Which biaxial strain in the (0001) plane gives Si13Ge (R3m) a volume per atom of 20.975 Å³, to within 0.060 Å³? We find out by calculating with PBEsol in Quantum ESPRESSO. The settings we can actually compute are 0, +1.2, +2.4 and +3.6 %, and that is the full list.

The first run, at 0 %, gives 20.198 Å³.

Right now we are too low. Here the physics helps: stretching a crystal usually gives it more volume. That points us to +2.4 %, which gives 20.963 Å³. Close enough: the result sits within the tolerance, so the search ends here.